To find the biaxial strain in the (001) plane at which ZrHfSiGeO8 (I-4m2) attains a mean nearest-neighbour distance of 1.7954 Å, within 0.0010 Å, we performed a series of PBE calculations with CP2K 2026.2. Since runs are possible only at 0, +1.2, +2.4 and +3.6 %, the answer is restricted to these values.

The search started from +2.4 %, which gives a value of 1.7900 Å.

It is known that stretching a crystal usually moves its atoms apart. As the current result was too low, this pointed to +3.6 % as the next setting, and the run there gave 1.7949 Å. This is close enough to the target of 1.7954 Å to fall within the tolerance, which ended the search.